We want the biaxial strain in the (0001) plane that brings the mean nearest-neighbour distance of GaBAsP (R3m) to 2.1058 Å. A deviation of up to 0.0010 Å is accepted. The runs use r2SCAN, in VASP 6.6.1. Calculations can be run at -1.2, 0, +1.2 and +2.4 %, and at no other setting.

We start at 0 %. The result is 2.0965 Å. The result so far is too low. Physics gives a guide here: stretching a crystal usually moves its atoms apart. Following it, we choose +1.2 % and obtain 2.1060 Å.

The result falls within the tolerance. No further runs are needed. An interpolation between the runs puts the exact value of 2.1058 Å at roughly +1.17 %.